**Setting the minimum direct gap of WS2 (single layer) through the biaxial strain in its plane**

At which biaxial strain in its plane does the minimum direct gap of WS2 (single layer) reach 1.74 eV, within 0.02 eV? PBE calculations in CP2K answer this. Calculations are available only at the following settings: -0.75, 0, +0.75 and +1.5 %.

At +1.5 %, the first run yields 1.64 eV. Since the first run sat at the edge of the available settings and fell short, the next run uses +0.75 % from the remaining side. The result is 1.73 eV. This is within the tolerance, which ends the search after two runs.